A crystal with a target minimum direct gap among crystals with the wurtzite structure

To find which of 8 crystals with the wurtzite structure reaches a minimum direct gap of 2.36 eV (within 0.10 eV), I ran rVV10 in VASP on one candidate after another. Earlier calculations give the mean nearest-neighbour distance of each candidate, listed in the table below.

```
candidate  mean nearest-neighbour distance (Å)
GeSe                                    2.6348
InP                                     2.5875
ZnS                                     2.3638
BN                                      1.5721
AlN                                     1.9074
AlP                                     2.3872
GaP                                     2.3911
BP                                      1.9702
```

In earlier results for crystals with the wurtzite structure, the ones with a larger mean nearest-neighbour distance mostly had a smaller minimum direct gap, which is what I used here.

I started with GeSe, which gives 1.35 eV. The value is too low, so GaP is tried next for its smaller mean nearest-neighbour distance of 2.3911 Å. It gives 1.19 eV. That result for GaP goes against the trend, so the mean nearest-neighbour distance alone doesn't decide it. I continued from this point. To bring the value up, AlP is chosen for its smaller mean nearest-neighbour distance (2.3872 Å). Result: 2.34 eV. That matches 2.36 eV, so this is the crystal I was after, found in three runs.